To find the biaxial strain in the (001) plane at which CoNiSi4 (P4/mmm) attains a volume per atom of 12.87 Å³, within 0.01 Å³, we performed a series of SevenNet-0 calculations with SevenNet 0.13.0. Since runs are possible only at -4.5, -3, -1.5 and 0 %, the answer is restricted to these values.

The first calculation, at 0 %, gives 13.09 Å³. It is known that stretching a crystal usually gives it more volume. As the current result was too high, this pointed to -3 % as the next setting, and the run there gave 12.98 Å³. Because the value moved towards the target but fell short, we went on to -4.5 %, where the calculation yields 12.87 Å³. This value lies within the tolerance, so the search was complete after three runs.